# Finding the pressure that gives CdHgPBr (Pmm2) the wanted minimum direct gap

The question is at which pressure the minimum direct gap of CdHgPBr (Pmm2) reaches 1.361 eV, within 0.020 eV. I answered it with PBEsol calculations in GPAW. The runs are limited to 0, 2, 4, 6 and 8 GPa.

The first run, at 0 GPa, gives 1.070 eV. My first run sat at the very end of the available settings. Its value came out too low. So the search can only move in one direction. I ran 4 GPa next. The result is 1.229 eV. A linear estimate through the last two runs points to about 7.3 GPa. 8 GPa is the nearest setting available, and it gives 1.500 eV. The linear estimate from the last two runs is about 5.9 GPa. I used 6 GPa, the closest setting, and got 1.372 eV. That is close enough to the target of 1.361 eV, and I stopped there.